## Matching the minimum direct gap to a target across crystals that contain tin

Task: among 13 crystals that contain tin, find one with a minimum direct gap of 3.3 eV ± 0.2 eV. Each candidate is calculated separately with LAK in VASP. All crystal structures had been relaxed with r2SCAN before these calculations.

The table gives the known mean atomic mass of every candidate.

\begin{tabular}{lrr}
\hline
candidate & structure & mean atomic mass (u) \\
\hline
SnPbTe2 & P4/mmm & 145.28 \\
Al2SnPbO6 & R32 & 47.59 \\
SnPb4Se2S3 & I4mm & 120.16 \\
SnPb4Se2S3 & I4/mmm & 120.16 \\
Ba2ZrSnO6 & Fm-3m & 58.06 \\
Sr2TiSnO6 & P4/mmm & 43.78 \\
BaZrTiSnO6 & P4mm & 49.11 \\
CdSnO3 & C2/m & 55.82 \\
SnSiO4 & P-6m2 & 35.13 \\
Ca2HfSnO6 & C2/m & 47.34 \\
HfSnO4 & Cmmm & 60.20 \\
Si5SnC6 & Cm & 27.60 \\
RbSn2P3O12 & R-3 & 33.77 \\
\hline
\end{tabular}

Among crystals that contain tin, a higher mean atomic mass has mostly gone with a smaller minimum direct gap in earlier results, and the search uses this.

1. First run: SnPb4Se2S3 (I4mm), giving 0.4 eV.
2. Below the target. Next is Ba2ZrSnO6, whose mean atomic mass is lower at 58.06 u, with a result of 5.1 eV.
3. The result is above the target. We move to a higher mean atomic mass and take HfSnO4 (60.20 u), which gives 3.3 eV.

That is the crystal sought. Search complete after three runs.